Selection among crystals of space group I4/mmm by maximum zone-centre phonon frequency without LO shift

The task is to find which of 12 crystals of space group I4/mmm has a maximum zone-centre phonon frequency without LO shift of 304.0 cm⁻¹, within 20.0 cm⁻¹. The maximum zone-centre phonon frequency without LO shift is calculated for one candidate at a time with MACE-MPA-0 in MACE.

For each candidate, the volume per atom from earlier calculations is given in the following table.

```
candidate  volume per atom (Å³)
Sb2SeO2                   17.49
CuPd3                     14.71
Zn3N2                     11.97
P2TeO2                    14.65
Y2Ga5In                   20.64
Nb2MoCN2                  11.23
YGaIn2N4                  12.77
Ta2S5                     34.56
Nb4VN5                    10.61
HfW2CN2                   10.80
Ag3Pd                     17.23
TiNb2N3                   10.48
```

For crystals of space group I4/mmm, earlier results indicate that the maximum zone-centre phonon frequency without LO shift is mostly lower where the volume per atom is larger. This trend is used to select the next candidate.

For the first candidate, Nb4VN5, the maximum zone-centre phonon frequency without LO shift comes out as 498.2 cm⁻¹. Since the value exceeds the target, the search moves to a larger volume per atom and takes Sb2SeO2 (17.49 Å³). Its result is 384.7 cm⁻¹. A straight line through the last two results places the target at a volume per atom of about 22.38 Å³. Of the remaining candidates, Y2Ga5In comes closest, at 20.64 Å³, and gives 197.9 cm⁻¹. With a target of 304.0 cm⁻¹, the search yields no match after three runs. The results and the guiding rule indicate a volume per atom between 17.49 Å³ and 20.64 Å³ for the wanted crystal, but the untried candidates all lie outside this interval. The result nearest to it was that of Sb2SeO2, 384.7 cm⁻¹.